# The effective hole mass of crystals that contain yttrium: locating a match

The task: find, among 15 crystals that contain yttrium, a crystal whose effective hole mass equals 2.57 mₑ to within 0.08 mₑ. GLLB-SC calculations in GPAW 26.7.0 handle one candidate at a time. All structures were relaxed with PBE before these calculations. We start from the minimum direct gap of the candidates, which earlier calculations provide and the following table shows.

| candidate | structure | minimum direct gap (eV) |
|---|---|---|
| Na2YAuCl6 | Fm-3m | 4.293 |
| NaYS2 | R-3m | 5.159 |
| Y2ZnSe4 | I-42m | 3.308 |
| Y2O3 | R-3c | 8.261 |
| YAl2N3 | Cm | 4.301 |
| YAl4BN6 | P3m1 | 4.272 |
| YAl5N6 | P3m1 | 4.673 |
| Y2O3 | P-3m1 | 7.570 |
| YScGaN3 | P3m1 | 3.285 |
| YAl3Ga2N6 | P3m1 | 3.655 |
| Y4MgZnSe8 | F-43m | 1.843 |
| YScIn2N4 | Fmmm | 2.365 |
| KYS2 | R-3m | 5.223 |
| YTlS2 | R-3m | 3.930 |
| RbYS2 | R-3m | 5.195 |

Earlier results on crystals that contain yttrium guide the search. In that group, crystals whose minimum direct gap is larger mostly have a larger effective hole mass.

The search begins with NaYS2 and obtains 0.69 mₑ. We need a larger minimum direct gap and take Y2O3 (R-3c), with 8.261 eV. It returns 2.55 mₑ. The result satisfies the target 2.57 mₑ, so the search ends here. It takes two runs.